Calculations with AM05 in SIESTA are used to find, among 13 crystals that contain carbon, one with a density of 15.23 g/cm³ within 0.40 g/cm³. Each calculation treats a single candidate.

The following table lists the candidates together with the mean atomic mass of each, already known.

| candidate | structure | mean atomic mass (u) |
|---|---|---|
| Zr2CN | P4/mmm | 52.12 |
| HfTa3C4 | Pm-3m | 96.17 |
| Ta2C | CdI2 type | 124.64 |
| NbMoSiC | P3m1 | 57.24 |
| SnC | P6_3mc | 65.36 |
| NbSiC2 | P3m1 | 36.25 |
| HfTaC2 | P4/mmm | 95.87 |
| Ge4SnC | Cm | 70.21 |
| TaNbCS | Imm2 | 79.48 |
| NbWCN | P3m1 | 75.69 |
| Ba3C | P6_3/mcm | 106.00 |
| Si3CO8 | P3m1 | 18.69 |
| Zr4CN3 | P2/m | 52.37 |

Earlier results for crystals that contain carbon show that those with a higher mean atomic mass mostly have a higher density. This guides the choice of the next candidate.

The search begins with Ba3C. Its density is 4.21 g/cm³. Being below the target, the result points to a crystal with a higher mean atomic mass. For Ta2C, with 124.64 u, the calculation gives 15.29 g/cm³. Since this crystal matches the target of 15.23 g/cm³, the search concludes with it.